Calculations with PBE in GPAW are used to find the strain along [100] under uniaxial stress at which the mean nearest-neighbour distance of Al2Ru (I4/mmm) equals 2.6180 Å to within 0.0010 Å. Only the settings -1, 0, +1 and +2 % were available for the runs.

Starting at +2 %, the calculation gives 2.6208 Å.

It is known that stretching a crystal usually moves its atoms apart. With the present value too high, the next run therefore uses 0 %, which yields 2.6085 Å.

With the target bracketed by the runs at 0 % and +2 %, the setting +1 % in between is chosen next. The result is 2.6146 Å.

The search ends without a match. Between +1 % and +2 %, which are neighbours among the available settings, the result passes the target of 2.6180 Å, yet both values stay outside the tolerance. Of the two, +2 % comes closest, at 2.6208 Å, and linear interpolation places the target near +1.5 %.